# Ti3IrSi4 (Pm) and strain along [001] under uniaxial stress: a step-by-step search for a wanted volume per atom

Suppose we want the volume per atom of Ti3IrSi4 (Pm) to be 14.030 Å³, within 0.008 Å³. At which strain along [001] under uniaxial stress does this happen? We find out through calculations with PBEsol, run in Quantum ESPRESSO. Only -3, -2, -1 and 0 % are available as settings for the runs, and any answer must be chosen from among them.

We begin with a first run at 0 %, which gives 14.129 Å³. Since the result so far is too high and since stretching a crystal usually gives it more volume, the sensible next step is -1 %. Running it gives 14.080 Å³. From a linear estimate based on the latest two runs, the target should be reached at about -2.0 %. We choose -2 % as the nearest setting and obtain 14.027 Å³. The result lies within the tolerance, which means the search is finished. Reaching 14.030 Å³ took three runs.